The task was to identify, among 9 crystals that contain carbon, a crystal with a density of 13.2 g/cm³ ± 0.2 g/cm³. I calculated candidates one by one using PET-MAD-S 1.6 in UPET 0.3.1.

For every candidate, the mean atomic mass was known beforehand. It is listed below.

| candidate | structure | mean atomic mass (u) |
|---|---|---|
| Ti2Ta2NbC5 | R3m | 61 |
| TiVC2 | R-3m | 31 |
| ZrSi3Ge2C2 | Pmm2 | 43 |
| Si2Ge3C5 | Cm | 33 |
| AgCNO | R3m | 37 |
| TaC | P-62m | 96 |
| Si4Sn3C5 | P3m1 | 44 |
| ZrHfCN | Cm | 74 |
| Hf2TiC2N | I4mm | 74 |

I guide the choice by a trend seen in earlier results for crystals that contain carbon: those with a higher mean atomic mass mostly have a higher density.

I began with Ti2Ta2NbC5, whose density I calculated as 9.4 g/cm³. To bring the value up, I picked ZrHfCN, with a higher mean atomic mass (74 u), and got 10.0 g/cm³. Since the value falls short of the target, I took TaC, whose mean atomic mass is higher at 96 u. The result was 13.2 g/cm³. For TaC I obtained 13.2 g/cm³, which meets the target. In total I needed three runs.